A target density among crystals of space group P422

The search covers 9 crystals of space group P422 and looks for a density of 5.3 g/cm³, allowing 0.1 g/cm³. Candidates are calculated singly with PBE, using GPAW.

Each candidate's mean atomic mass is already known and serves as a guide. The values are listed below.

```
candidate   mean atomic mass (u)
ZrMoS8                        44
HfWS8                         62
HfWSe8                        99
TiWTe8                       125
HfWTe8                       138
ZrMoTe8                      121
BaAl4PbTe8                   105
TaVTe8                       125
TaVSe8                        86
```

Earlier results for crystals of space group P422 indicate that a higher mean atomic mass mostly goes with a higher density, and the workflow uses this to choose among the candidates.

1. For ZrMoS8, the first crystal calculated, the density is 3.8 g/cm³.
2. Since the result lies below the target, a crystal with a higher mean atomic mass is taken next: TaVSe8, at 86 u, which gives 6.4 g/cm³.
3. A straight line through the last two results puts the target at a mean atomic mass of about 68 u. Of the remaining candidates, HfWS8 comes closest with 62 u, and it gives 5.3 g/cm³.

This crystal satisfies the target within the tolerance, which ends the search after three runs.